At which strain along [1-100] under uniaxial stress does the volume per atom of Hf2AgIrSn2 (R3m) reach 21.49 Å³, within 0.01 Å³? PET-OMat-S+D3(BJ) calculations in UPET 0.3.1 answer this. The set of possible settings consists of -1.6, -0.8, 0, +0.8 and +1.6 % and nothing in between.

The first run, at 0 %, gives 21.43 Å³. The current result is too low. We use the fact that stretching a crystal usually gives it more volume and choose +1.6 % as the next setting. This run gives 21.56 Å³. Through the last two results, a straight line hits the target near +0.74 %. At +0.8 %, the nearest setting we can use, we get 21.50 Å³. We accept this result, since it falls within the tolerance around the target 21.49 Å³. The search ends after three runs.